Calculations with rVV10 in the unnamed code are used to find the biaxial strain in the (0001) plane for which Ge2As2Te5 (P-3m1) attains a volume per atom of 29.7 Å³, to within 0.1 Å³. The settings considered here are restricted to -1.2, 0, +1.2 and +2.4 %.

The search is begun at 0 %, where 29.0 Å³ is found.

It is known that stretching a crystal usually gives it more volume. With the current value too low, the calculation was therefore repeated at +2.4 %, which yielded 29.7 Å³. The result is therefore sufficiently close to the target of 29.7 Å³, and no further runs were needed.